**Control of minimum direct gap in WMoS4 (P-3m1) by biaxial strain in the (0001) plane**

Calculations with LDA in SIESTA 5.4.2 are used to find the biaxial strain in the (0001) plane that brings the minimum direct gap of WMoS4 (P-3m1) to 1.518 eV within 0.008 eV. Prior to these calculations, all structures were relaxed with PBE+D3(BJ). Calculations are available only at the following settings: 0, +0.5, +1 and +1.5 %.

An initial run is made at +1.5 % and gives 1.405 eV. The opening run was placed at the end of the range and returned a value below the target. This leaves candidate settings on one side only. The run at +1 % follows and yields 1.458 eV.

A straight line through the last two runs reaches the target at about +0.43 %. The nearest available setting is +0.5 %, which gives 1.513 eV. This satisfies the tolerance, and the search is concluded.

All runs discussed in the preceding text are summarized in the table below, in order of execution.

```
strain (%)  minimum direct gap (eV)
1.5                           1.405
1                             1.458
0.5                           1.513
```